Search for a wanted formation energy among crystals that contain barium

We look for a crystal with a formation energy of -2.8322 eV/atom, within 0.1000 eV/atom, among 12 crystals that contain barium. Candidates are calculated one at a time with PBE, using VASP. Earlier calculations give the mean nearest-neighbour distance of each candidate, as listed below.

| candidate | structure | mean nearest-neighbour distance (Å) |
|---|---|---|
| Ba3SrI4O2 | Cm | 2.8972 |
| BaNaTiBiO6 | F-43m | 2.1770 |
| BaSr2Pb3O9 | P-3m1 | 2.3001 |
| Ba3Ti2NbO9 | P-3m1 | 2.1905 |
| Ba3ZrTi2O9 | Pmm2 | 2.1342 |
| BaLiLaHf3O9 | P3m1 | 2.1293 |
| Ba2NbBiO6 | P4/mmm | 2.2705 |
| BaReBi2 | I-4m2 | 3.0667 |
| Ba2SnPbO6 | P4/mmm | 2.2859 |
| Ba3Zr2HfO9 | P-3m1 | 2.2786 |
| BaCuSnTe4 | I-4 | 2.8117 |
| BaZrO2 | R3m | 2.1831 |

Among crystals that contain barium, a larger mean nearest-neighbour distance has mostly gone together with a higher formation energy in earlier results, and the search uses this to choose the next candidate.

First, BaLiLaHf3O9 is calculated, giving -3.2824 eV/atom. That is too low. A candidate with a larger mean nearest-neighbour distance is needed, so Ba2NbBiO6 (2.2705 Å) comes next and gives -2.3445 eV/atom. A linear estimate puts the target at a mean nearest-neighbour distance of about 2.1971 Å. Of the remaining crystals, Ba3Ti2NbO9 comes closest with 2.1905 Å, and its calculation gives -3.0282 eV/atom. The search stops here. Based on the results collected and the rule used for the search, the crystal we are looking for should have a mean nearest-neighbour distance between 2.1905 Å and 2.2705 Å, but no candidate that has not yet been tried lies in that interval. The nearest value found was -3.0282 eV/atom, for Ba3Ti2NbO9.